## A search among crystals that contain chlorine for a given minimum direct gap

Which of 11 crystals that contain chlorine has a minimum direct gap of 1.4 eV, within 0.1 eV? The minimum direct gap is calculated for one candidate at a time, with PBEsol in SIESTA. The structures used here were relaxed with PBE before these calculations were made. The candidates and their known mean atomic masses are listed below.

| candidate | mean atomic mass (u) |
|---|---|
| Cs2Pb2I3Cl3 (Pmm2) | 116.73 |
| Ag2BrCl (Imma) | 82.77 |
| CsTlICl (P4mm) | 124.91 |
| Sr2Bi2BrClO4 (Amm2) | 77.25 |
| K2BrCl (R-3m) | 48.39 |
| LuY2ClO4 (P4/mmm) | 56.53 |
| CsMgCl3 (P6_3/mmc) | 52.71 |
| Li3AgBrCl3 (I4mm) | 39.37 |
| Cs2PtI3Cl3 (R3m) | 105.33 |
| Cs4PbCl6 (R-3c) | 86.50 |
| CsKPtBr3Cl3 (R3m) | 79.24 |

Earlier results for crystals that contain chlorine show a trend. Those with a higher mean atomic mass mostly have a smaller minimum direct gap. We use this to guide the choice.

1. For Ag2BrCl, the first candidate, the calculated minimum direct gap is 0.8 eV.
2. The result is below the target. The next choice is Sr2Bi2BrClO4, with a lower mean atomic mass of 77.25 u. It gives 3.3 eV.
3. A straight line through the last two results puts the target at a mean atomic mass of about 81.45 u. Of the candidates left, CsKPtBr3Cl3 comes nearest, with 79.24 u. It gives 1.5 eV.

The value fits the target within the tolerance. The search ends after three runs.